Which of 11 crystals that contain oxygen has a band gap of 7.382 eV, to within 0.200 eV? The band gap is calculated with revPBE+D3 in GPAW, one candidate at a time. The structures had been relaxed beforehand with PBEsol. The table lists the mean atomic mass of each candidate, which is already known.

| candidate | mean atomic mass (u) |
|---|---|
| AlGaO3 (cubic perovskite) | 28.9 |
| BeO (P4_2/mnm) | 12.5 |
| K3NaTe2O8 (P-3m1) | 37.4 |
| SnSiO4 (P2_1) | 35.1 |
| SnO2 (C2) | 50.2 |
| K3NaS2O8 (P-3m1) | 23.7 |
| Ge2SnO6 (C2) | 40.0 |
| SiGeO4 (P2_1) | 27.5 |
| Si2SnO6 (C2) | 30.1 |
| MgSnO3 (R3c) | 38.2 |
| LiGa2AgO4 (P3m1) | 39.8 |

In earlier results for crystals that contain oxygen, the band gap was mostly smaller where the mean atomic mass was higher. This rule, limited to crystals that contain oxygen, informs the selection.

First candidate: SnO2. It gives 2.417 eV. The result falls short. Choosing a lower mean atomic mass leads to SiGeO4 (27.5 u), which gives 4.351 eV. Since the value is too low, BeO is chosen for its lower mean atomic mass of 12.5 u. Its result is 7.351 eV. Having found the crystal that meets the target, the search stops after three runs.